The task is to find, among 11 crystals that contain magnesium, one with a volume per atom of 11.3 Å³ to within 0.6 Å³. Candidates are calculated one by one with PET-MAD-S 1.6+D3(BJ) in UPET 0.3.1. The mean atomic mass of each candidate is already known and is listed below.

| candidate | structure | mean atomic mass (u) |
|---|---|---|
| Mg4SiGe | P4/mmm | 33.0 |
| MgCd2Te3 | I-4m2 | 105.3 |
| Cs2MgCdBr6 | P-3m1 | 88.2 |
| Mg3Cd5Te8 | Pm | 103.5 |
| Mg3CdS4 | Cm | 39.2 |
| Cs2MgCdBr6 | P-6m2 | 88.2 |
| Mg2HgTe2Se | Imm2 | 97.2 |
| MgZnO2 | P3m1 | 30.4 |
| MgSiAs2 | I-42d | 50.6 |
| Sr4MgZnN4 | Cmmm | 49.6 |
| Mg2Ag4Ge2Te5S3 | P1 | 85.0 |

The choice is guided by earlier results for crystals that contain magnesium, in which a higher mean atomic mass is mostly accompanied by a larger volume per atom.

The first calculation, for Mg3Cd5Te8, yields 33.9 Å³. The value lies above the target, so MgZnO2, whose mean atomic mass of 30.4 u is lower, is calculated next, giving 11.7 Å³. That result is within the tolerance, and this crystal is therefore the one sought.